# On the share of Al replaced by In required for a chosen mean nearest-neighbour distance in Al2GaAsP2 (Cm)

This search looks for the share of Al replaced by In at which the mean nearest-neighbour distance of Al2GaAsP2 (Cm) equals 2.417 Å, with a tolerance of 0.005 Å. The calculations are done with r2SCAN in the unnamed plane-wave code. Calculations are available only at 0, 25, 50, 75 and 100 %.

At 25 %, the starting point, the result is 2.393 Å. Since the value is too low and one run cannot indicate the direction, 0 % is tried next and gives 2.382 Å. A straight line through the last two runs reaches the target at about 80 %. The nearest available setting is 75 %, which gives 2.451 Å. The target is bracketed by the runs at 25 % and 75 %. The run at 50 %, which lies between them, gives 2.414 Å. The search ends here, after four runs. The result is within the tolerance.